**Finding the biaxial strain in the (001) plane at which Fe4TeSe3 (Pmm2) reaches a target density**

Finding the biaxial strain in the (001) plane at which the density of Fe4TeSe3 (Pmm2) is 7.408 g/cm³, within 0.020 g/cm³, took several SevenNet-l3i5 calculations in SevenNet, which I describe below. Runs are possible only at -1, 0, +1 and +2 %, so that is the set of settings to choose from.

At 0 %, the first calculation came out at 7.502 g/cm³. The value so far was too high, and since stretching a crystal usually lowers its density, the next setting had to lie on the side that corrects this. I chose +1 %, which gave 7.445 g/cm³.

The last two runs, joined by a straight line, point to about +1.6 %. I ran the nearest setting available, +2 %, which came out at 7.345 g/cm³. The search ended without a match. The target of 7.408 g/cm³ lies between the results for the neighbouring settings +1 % and +2 %, but neither comes within the tolerance. +1 % is the closer one, giving 7.445 g/cm³. Interpolating linearly between the two, the target would be reached at about +1.4 %.